Searching over the strain along [100] under uniaxial stress for a wanted band gap of Sr2In2O5 (Ima2)

The band gap of Sr2In2O5 (Ima2) depends on the strain along [100] under uniaxial stress. We look for the strain along [100] under uniaxial stress that gives 2.32 eV, within 0.01 eV. For this we run HSE06@PBE calculations in GPAW. Structure relaxation was done separately, with r2SCAN. The runs are limited to -0.8, 0, +0.8 and +1.6 %.

The first setting tried is 0 %. It yields 2.29 eV.

This value is too low. One run does not show which way to go. So we make a second run at -0.8 %. It gives 2.32 eV.

This result matches 2.32 eV within the tolerance. So the search is complete.